Which share of Ba replaced by Pb gives BaSe (rock salt) a volume per atom of 35.28 Å³, to within 0.30 Å³? PBEsol runs in VASP 6.6.1 settle this. Only the settings 0, 25, 50, 75 and 100 % are available for runs.

First run: 100 %, giving 28.45 Å³. Since the first run sat at one end of the range and came out too low, only the settings on the opposite side are left. 75 % is next and gives 30.19 Å³.

Drawing a straight line through the last two results puts the target near 2 %. The run at 0 %, the nearest setting, gives 35.13 Å³. This matches the target of 35.28 Å³ within the tolerance, so the search ends after three runs.